**Adjusting the share of Al replaced by Sc to obtain a given Debye temperature in AlN (zinc blende)**

The aim here is to find the share of Al replaced by Sc that gives AlN (zinc blende) a Debye temperature of 526 K within 20 K. All calculations were done with r2SCAN in the unnamed plane-wave code. Only 0, 25, 50, 75 and 100 % can be used as settings.

Starting at 75 %, I obtain 564 K.

This is above the target, and a single run does not show which way to go, so I made a second run at 100 %. It gives 518 K.

This falls within the tolerance, which ends the search after two runs.

By interpolation between the runs, the value of exactly 526 K corresponds to roughly 95.7 %.